Our goal is a surface energy of 0.87 J/m², within 0.03 J/m², among 13 films that contain magnesium. We run MACE-MPA-0 in MACE 0.3.16 on one candidate at a time.

Earlier calculations give the mean nearest-neighbour distance for each of the candidates, as listed below.

| candidate | crystal structure | film | mean nearest-neighbour distance (Å) |
|---|---|---|---|
| MgAl(10-10) | R-3m | 4.4 Å | 2.86 |
| MgTa2O6(100) | P4_2/mnm | 4.8 Å | 1.90 |
| MgZn3Cd2O6(100) | C2 | 10.1 Å | 2.00 |
| LaMg(110) | CsCl type | 14.0 Å | 3.41 |
| MgHg2(100) | I4/mmm | 7.8 Å | 3.01 |
| Mg2ZnCdO4(010) | Amm2 | 12.0 Å | 1.99 |
| MgSiO3(100) | C2/m | 15.5 Å | 1.79 |
| MgTiNi2Bi2(11-20) | R3m | 6.4 Å | 2.54 |
| MgSe(110) | zinc blende | 10.5 Å | 2.55 |
| Mg3Br4F2(100) | I4/mmm | 11.8 Å | 2.27 |
| MgHf2O5(001) | Cmcm | 10.5 Å | 1.98 |
| MgS(001) | rock salt | 10.4 Å | 2.56 |
| MgPbSeS(11-20) | R3m | 4.0 Å | 2.57 |

The choice is guided by what earlier results show for films that contain magnesium: where the mean nearest-neighbour distance is larger, the surface energy is mostly lower.

First we calculate MgHf2O5(001) and get 1.63 J/m².

That is too high, so we move to a crystal with a larger mean nearest-neighbour distance: MgAl(10-10), at 2.86 Å. It gives 0.76 J/m².

Fitting a straight line to the last two results gives a mean nearest-neighbour distance of about 2.75 Å. The best match left is MgPbSeS(11-20) (2.57 Å), which comes out at 0.18 J/m².

The result for MgPbSeS(11-20) breaks the rule of thumb, a reminder that the mean nearest-neighbour distance is not the only factor. The search continues. Since the result is too low, the next candidate should have a smaller mean nearest-neighbour distance. We take Mg2ZnCdO4(010) (1.99 Å) and get 0.88 J/m².

Its value is close enough to 0.87 J/m², which makes it the crystal we wanted. The search took four runs.